The aim is to find the biaxial strain in the (010) plane at which MgGeO3 (Cmcm) has an in-plane stress of 9.42 GPa, within 1.00 GPa. Each run is a rigid-ion Morse calculation in LAMMPS. Only -2, -1, +1 and +2 % are possible as settings for the runs.

The search starts at +1 %. The result is 4.81 GPa. So far the result is too low. It is known that more stretching needs more tensile stress. This points to +2 % as the next setting, which gives 9.20 GPa. This is within the tolerance, and the search ends after two runs.